The pressure giving GaInO3 (C2/m) a minimum direct gap of 1.633 eV (within 0.020 eV) is sought. Each run uses AM05 in VASP. Relaxation was done separately, with r2SCAN. Runs are available only at 0, 4, 8 and 16 GPa.

Start at 0 GPa. Result: 1.527 eV. Result of the first run is below the target. That run already sat at the limit of the range, so the search can only move one way. 8 GPa gives 1.736 eV. From a linear fit to the last two runs, target near 4.1 GPa. Closest setting 4 GPa gives 1.635 eV. That meets the tolerance. No further runs needed.

Summary of all runs above, oldest first:

```
pressure (GPa)  minimum direct gap (eV)
0                                 1.527
8                                 1.736
4                                 1.635
```